### HfTi3Nb2N6 (P3m1): lattice parameter c as controlled by pressure

Target: a lattice parameter c of 15.1197 Å ± 0.0060 Å for HfTi3Nb2N6 (P3m1). The setting varied is pressure, and each run is an r2SCAN calculation in the unnamed plane-wave code. The available settings are limited to 0, 2, 4 and 6 GPa.

The search begins at 0 GPa, which yields 15.1635 Å. The current value is too high, and pressure usually shortens the lattice parameters. The search therefore continued with 4 GPa, which produced 15.1053 Å.

With 0 GPa and 4 GPa on either side of the target, 2 GPa is chosen in between, yielding 15.1359 Å. The search closes with no setting found. 4 GPa gives the closest result, 15.1053 Å, and is one of the two neighbouring settings 2 GPa and 4 GPa whose results bracket 15.1197 Å. Joining those results with a straight line gives about 3.1 GPa for the target.